### ZnO (rock salt): the volume per atom as a function of the share of Zn replaced by Mg

At which share of Zn replaced by Mg does the volume per atom of ZnO (rock salt) reach 9.511 Å³, within 0.030 Å³? Calculations with r2SCAN in VASP 6.6.1 are used to find out. Calculations are available only at 0, 25, 50, 75 and 100 %.

At 25 %, the starting point, the result is 9.664 Å³. A second point is needed, as the first is too high and says nothing about the trend. At 75 % the value is 9.383 Å³. The last two runs, joined by a straight line, meet the target near 52 %. Of the available settings, 50 % is closest. It gives 9.529 Å³. This meets the tolerance. The search is complete.

For reference, the runs are tabulated below in the sequence in which they were carried out.

```json
[
  {"share replaced (%)": 25, "volume per atom (Å³)": 9.664},
  {"share replaced (%)": 75, "volume per atom (Å³)": 9.383},
  {"share replaced (%)": 50, "volume per atom (Å³)": 9.529}
]
```